Here we search for the pressure that gives RbHf2GaO6 (P4/mmm) a lattice parameter c of 4.025 Å, to within 0.004 Å. The calculations are done with PBEsol, using VASP. Before we look for an answer, keep in mind that calculations can only be run at a fixed set of settings, namely 0, 2.5, 5, 7.5 and 10 GPa.

Our first calculation is at 10 GPa, and the result is 3.972 Å. Let us use what we know from physics. The current value is too low, and pressure usually shortens the lattice parameters. That points us toward 5 GPa, and the calculation gives 4.005 Å.

The last two runs define a straight line, and that line reaches the target near 2.0 GPa. The closest setting on offer is 2.5 GPa. It gives 4.024 Å. That result lies within the tolerance, and we can stop here. The search took three runs.